Crystals that contain zinc: a search on volume per atom

This page tracks a search among 12 crystals that contain zinc. The goal is a volume per atom of 28.5 Å³, give or take 0.6 Å³. Candidates are calculated one by one with SevenNet-l3i5 in SevenNet 0.13.0. For all candidates, the mean atomic mass is known in advance:

```
candidate      structure  mean atomic mass (u)
ZnNiSn2            P-3m1                 90.37
Zn4SeS3             P3m1                 54.58
Mg3ZnS4            Pm-3m                 33.32
Rb2ZnCuCl6         P-3m1                 51.26
Zn2CdHg3Se6         P3m1                109.90
Zn5HgSe6              Pm                 83.44
ZnO          zinc blende                 40.69
Cu2ZnSnSe4         I-42m                 78.38
MgZnCdS3          Cmc2_1                 49.71
NaZn13             Fm-3c                 62.35
Mg2ZnCdSe4          C2/m                 67.79
Mg5ZnO6             P31m                 23.57
```

Among crystals that contain zinc, a higher mean atomic mass mostly goes with a larger volume per atom. This comes from earlier results. It helps us pick the next candidate.

First up is Mg2ZnCdSe4, with a volume per atom of 21.3 Å³. Since the value is too low, we look for a higher mean atomic mass. Zn2CdHg3Se6 has 109.90 u. It gives 28.3 Å³. This crystal matches the target within the tolerance. The search is done.